### Choice of biaxial strain in the (100) plane for a required mean nearest-neighbour distance in MgZnO2 (P-4m2)

This memo tracks a search on MgZnO2 (P-4m2). The biaxial strain in the (100) plane is varied until the mean nearest-neighbour distance is 1.9991 Å within 0.0010 Å. All runs use PBE in VASP. The calculations cover -1.2, 0, +1.2 and +2.4 %. No other settings are available.

The first run is at 0 %. It gives 1.9912 Å. The last result was too low. The next step follows because stretching a crystal usually moves its atoms apart. It is +1.2 %, which gives 1.9993 Å. The result is close enough to 1.9991 Å. The search ends here, after two runs. Interpolated estimate for exactly 1.9991 Å: about +1.17 %.